We have 9 crystals that contain nickel and want the one with a mean nearest-neighbour distance of 2.3876 Å, allowing 0.0070 Å. The mean nearest-neighbour distance is calculated with r2SCAN+rVV10 in the unnamed plane-wave code for one candidate at a time. Before starting, here is the mean atomic mass of every candidate:

```
candidate,structure,mean atomic mass (u)
NiSe2,CdI2 type,72
ZrTiNi2Ge2,P-4m2,67
Co7Ni2,P-31m,59
Ni2Ir7,P-31m,163
NiPtSiGe,P2_1/m,89
ZrNi6Si4,P-6m2,51
NiPtGe,P4/nmm,109
SrNiO2,Cmcm,45
Ni3PtSi4,Pm,60
```

We pick candidates with one trend in mind. In earlier results for crystals that contain nickel, a higher mean atomic mass mostly came with a larger mean nearest-neighbour distance.

We start with SrNiO2. Its mean nearest-neighbour distance is 2.0382 Å. We need a higher result, which points to a higher mean atomic mass. NiPtGe, with 109 u, gives 2.3833 Å. We are within the tolerance now, so the search stops here with this crystal after two runs.